## Screening crystals of space group R-3m by mean nearest-neighbour distance

Among 12 crystals of space group R-3m, we look for one with a mean nearest-neighbour distance of 2.13 Å, to within 0.03 Å. Candidates are calculated one after another with CHGNet 0.3.0 in the chgnet package. Known values of the mean atomic mass for the candidates are listed here.

```
candidate  mean atomic mass (u)
GaSb                       95.7
SiGe                       50.4
LiAlO2                     16.5
Ti4C3N                     30.2
Ti                         47.9
AgRu                      104.5
Ta4CN3                     97.2
TiVC2                      30.7
ZrNb3C4                    52.2
FeNi4Ru3                   74.2
FeS                        44.0
NiPd                       82.6
```

Among crystals of space group R-3m, a higher mean atomic mass mostly goes with a larger mean nearest-neighbour distance, as earlier results show. The search uses this to pick candidates.

The first candidate is Ti, with a mean nearest-neighbour distance of 2.89 Å. The result is too high. With a lower mean atomic mass of 16.5 u, LiAlO2 is next and gives 1.98 Å. From a straight line through the two latest results, the target lies at a mean atomic mass of roughly 21.7 u. We take Ti4C3N, with 30.2 u, and obtain 2.15 Å. This is the crystal sought. It was found after three runs.